**Target lattice parameter a of MgCu2 (cubic Laves): determination of the pressure**

Calculations with PET-OMat-S in UPET 0.3.1 determine the pressure at which the lattice parameter a of MgCu2 (cubic Laves) comes to 6.776 Å, within 0.010 Å. The choice of setting is restricted to 0, 3, 6, 9 and 12 GPa.

A first run at 3 GPa yields 6.939 Å.

The value so far is too high. Since pressure usually shortens the lattice parameters, the next setting is 6 GPa, which gives 6.880 Å.

A straight line through the last two runs reaches the target at about 11.3 GPa. The nearest available setting, 12 GPa, gives 6.778 Å.

This meets the target within the tolerance, and no further runs are needed.